The biaxial strain in the (010) plane at which the mean nearest-neighbour distance of ZrHfO4 (C2/m) reaches 2.183 Å, within 0.001 Å, is sought here by calculations with MACE-MPA-0 in MACE. The settings considered here are restricted to -1, -0.5, 0, +0.5 and +1 %.

The search is begun at 0 %, where 2.199 Å is found. It is known that stretching a crystal usually moves its atoms apart. With the current value too high, the calculation was therefore repeated at -1 %, which yielded 2.183 Å. This meets the target: at -1 %, a value of 2.183 Å is obtained, after two runs in total.